## Finding the biaxial strain in the (0001) plane that gives Nb5N6 (P6_3/mcm) the wanted in-plane stress

Using MACE-MPA-0 in MACE, I search for the biaxial strain in the (0001) plane at which the in-plane stress of Nb5N6 (P6_3/mcm) equals -19.18 GPa, within 2.00 GPa. The settings at which I am able to carry out runs are -3, -1.5, +1.5 and +3 %.

I begin at -1.5 %, which gives -8.88 GPa.

My result is too high at this point. Since more stretching needs more tensile stress, the next setting should be -3 %. It gives -18.92 GPa. That is close enough to the target of -19.18 GPa, and I stop after two runs.